Finding the biaxial strain in the (10-10) plane that gives Ta3AlC2 (P6_3/mmc) a chosen mean nearest-neighbour distance

We look for the biaxial strain in the (10-10) plane that brings the mean nearest-neighbour distance of Ta3AlC2 (P6_3/mmc) to 2.3200 Å, with a tolerance of 0.0020 Å, using PBE calculations in the unnamed plane-wave code. Calculations can only be run at the following settings: -2.4, -1.2, 0, +1.2 and +2.4 %.

The first run, at +1.2 %, gives 2.3136 Å. The current value is too low, and stretching a crystal usually moves its atoms apart. This points towards +2.4 %, where the result is 2.3187 Å. This is within the tolerance, so the search stops here.